# Which of the films with (11-20) faces has the wanted surface energy?

The goal is a surface energy of 0.309 J/m², within 0.050 J/m². The candidates are 13 films with (11-20) faces. We calculate them one after the other with PET-OMat-S+D3(BJ), using UPET 0.3.1.

The table below shows the mean nearest-neighbour distance for each candidate. These values come from earlier calculations.

| candidate | crystal structure | film | mean nearest-neighbour distance (Å) |
|---|---|---|---|
| BeCdSeS(11-20) | R3m | 3.9 Å | 2.167 |
| ZnCdTe2(11-20) | P3m1 | 11.3 Å | 2.687 |
| Ga3SbAs2(11-20) | P3m1 | 6.3 Å | 2.497 |
| InAgAsI(11-20) | R3m | 4.3 Å | 2.604 |
| AlInAsP(11-20) | R3m | 8.1 Å | 2.430 |
| Al5As2P3(11-20) | R3m | 3.9 Å | 2.338 |
| GaAlN2(11-20) | P3m1 | 4.8 Å | 1.847 |
| Rb2PdC2(11-20) | P-3m1 | 10.7 Å | 2.097 |
| Al2Ga3P5(11-20) | R3m | 3.9 Å | 2.306 |
| InBSbP(11-20) | P3m1 | 5.8 Å | 2.153 |
| NaCoO2(11-20) | R-3m | 8.7 Å | 1.995 |
| AlGa4As3P2(11-20) | R3m | 7.9 Å | 2.386 |
| BaSrO2(11-20) | R-3m | 5.7 Å | 2.563 |

Which candidate comes next? For films with (11-20) faces, earlier results help. A larger mean nearest-neighbour distance there mostly means a lower surface energy. Candidate 1 is BeCdSeS(11-20). We get a surface energy of 0.451 J/m². The result is too high. Next comes a crystal with a larger mean nearest-neighbour distance. We take Al5As2P3(11-20) (2.338 Å) and get 0.879 J/m². The result for Al5As2P3(11-20) moved away from the target. This goes against the rule of thumb. So the mean nearest-neighbour distance is not all that counts. We continue the search. Since the result is too high, InAgAsI(11-20) is taken next, with its larger mean nearest-neighbour distance of 2.604 Å. It gives 0.370 J/m². We draw a straight line through the last two results. It points to a mean nearest-neighbour distance of about 2.636 Å. The closest remaining crystal is ZnCdTe2(11-20) (2.687 Å). Its result is 0.332 J/m². This matches the target of 0.309 J/m². The search ends here.